We wish to determine the biaxial strain in the (0001) plane that brings the density of MoP (WC type) to 7.21 g/cm³, to within 0.01 g/cm³. The calculations are made in SevenNet 0.13.0 with SevenNet-0. In the present case, a calculation can be run at -2, -1, 0, +1 and +2 % only.

We begin at −1 % and obtain 7.29 g/cm³. Our result is too high, and we use what is known to decide the next step. As stretching a crystal usually lowers its density, the appropriate setting is +1 %. With it we obtain 7.15 g/cm³. If we draw a straight line through the last two runs, it meets the target at roughly +0.1 %. We therefore take the nearest available setting, 0 %, and obtain 7.22 g/cm³. The result meets the target of 7.21 g/cm³ within the tolerance, and no further runs are needed.